Which of 12 crystals that contain bromine has a bulk modulus of 24.6 GPa, within 3.0 GPa? The bulk modulus is calculated with LDA in SIESTA 5.4.2, one candidate at a time.

For each candidate, the mean nearest-neighbour distance from earlier calculations is as follows.

```
candidate,structure,mean nearest-neighbour distance (Å)
KMgHBr2,Pmmm,2.5010
TiSnBr6,Fm-3m,2.5214
MgBr2,R-3m,2.6519
Mg2PBr,R3m,2.4896
Ba2NaBrO6,Fm-3m,2.0645
Zn2PBr,R3m,2.3380
Cu2BrCl,P-4m2,2.3035
Mg2AsBr,R3m,2.5551
Zn2BiBr,R3m,2.6388
Cu4Br3Cl,P-43m,2.3183
Mg2SbBr,R3m,2.7244
Ba2LiBrO6,Fm-3m,2.0572
```

The choice is guided by earlier results for crystals that contain bromine: where the mean nearest-neighbour distance is larger, the bulk modulus is mostly lower.

For Zn2PBr, the first candidate, the bulk modulus is 46.4 GPa.

To bring the value down, KMgHBr2 with a larger mean nearest-neighbour distance (2.5010 Å) is calculated next: 34.3 GPa.

A linear estimate from the last two results places the target near a mean nearest-neighbour distance of 2.6317 Å. The closest remaining candidate is Zn2BiBr, at 2.6388 Å, giving 36.3 GPa.

The result for Zn2BiBr goes the wrong way, showing that mean nearest-neighbour distance is not all that counts. The search continues. To bring the value down, Mg2SbBr with a larger mean nearest-neighbour distance (2.7244 Å) is calculated next: 24.3 GPa.

The value falls inside the tolerance, so the search stops with this crystal.